At which biaxial strain in the (10-10) plane does the volume per atom of Mg2TiSnO6 (R3) come to 10.33 Å³, within 0.02 Å³? I answered this with calculations using PBEsol in VASP 6.6.1. Only -3.6, -2.4, -1.2 and 0 % can be used as settings.

I started at −1.2 %, which gives 10.62 Å³. I found the value to be too high. As stretching a crystal usually gives it more volume, the next setting to try was −3.6 %, and it gave 10.32 Å³. This is within the tolerance of the target, so I stopped the search here.